A target band gap among crystals that contain germanium

This search looks for a crystal with a band gap of 4.54 eV, within 0.07 eV, among 10 crystals that contain germanium. The band gap is calculated with PBE in VASP 6.6.1, one candidate at a time. The table below gives the known mean nearest-neighbour distance of each candidate. The values are taken from earlier calculations.

```
candidate   structure  mean nearest-neighbour distance (Å)
Ge6TeSe2S3     P4/mmm                                2.771
SiGe3O8          Pmmm                                1.864
Hf2TiGeO8        Pmmm                                1.982
ZrNbGe2O6        Amm2                                1.946
Si3GeO8            P3                                1.632
Ge2As2O        Cmc2_1                                2.093
GePb4C3            Cm                                2.112
Zn3GeO4          P3m1                                2.019
Hf2Ge2PI         P4mm                                2.736
ZrGeSnC          Pmm2                                2.315
```

Earlier results cover crystals that contain germanium. They show that a larger mean nearest-neighbour distance mostly comes with a smaller band gap. The workflow uses this to pick candidates.

The search starts with Hf2TiGeO8. The result is 1.68 eV.

Since the value is too low, the next crystal needs a smaller mean nearest-neighbour distance. SiGe3O8 has a mean nearest-neighbour distance of 1.864 Å. Its calculated value is 1.86 eV.

The value falls short of the target. A crystal with a smaller mean nearest-neighbour distance is chosen next: Si3GeO8, at 1.632 Å. It gives 4.56 eV.

The target of 4.54 eV is met by this crystal. The search stops after three runs.